**Finding a suitable minimum optical phonon frequency among crystals of space group Imm2**

The task was to find which of 11 crystals of space group Imm2 had a minimum optical phonon frequency of 44 cm⁻¹, within 2 cm⁻¹. The minimum optical phonon frequency was calculated with PET-OMat-S in UPET 0.3.1 for one candidate at a time.

Earlier calculations had given the bulk modulus for each candidate, as shown in the following table.

```
candidate    bulk modulus (GPa)
MnZnCdSe3                  49.0
V4Fe4N                    190.8
Ta2Nb2VC5                 291.0
Lu3CoPt2Bi3                87.3
AlIn2SbP2                  54.4
Cd4HgTe5                   33.7
Al2InSbAs2                 54.3
LiYAlSi2                   65.9
Si5Sn                      75.5
In3As2P                    51.0
Hf2NbCN2                  253.2
```

Earlier results showed a trend for crystals of space group Imm2: those with a higher bulk modulus mostly had a higher minimum optical phonon frequency. This guided which candidate was tried. The search began with V4Fe4N. Its minimum optical phonon frequency came out as 83 cm⁻¹. This was too high, so a crystal with a lower bulk modulus was chosen next: LiYAlSi2, whose bulk modulus was 65.9 GPa. It gave 101 cm⁻¹. Against the rule of thumb, LiYAlSi2 took the result further from the target. The bulk modulus was clearly not the only thing that counted, and the search went on. Since the result was above the target, I moved to a lower bulk modulus and took Cd4HgTe5 (33.7 GPa). This gave 22 cm⁻¹. From a straight line through the last two results, the target corresponded to a bulk modulus of about 42.7 GPa. Among the candidates left, MnZnCdSe3 was nearest at 49.0 GPa. Its result was 45 cm⁻¹. This was the crystal that was being looked for, so the search ended.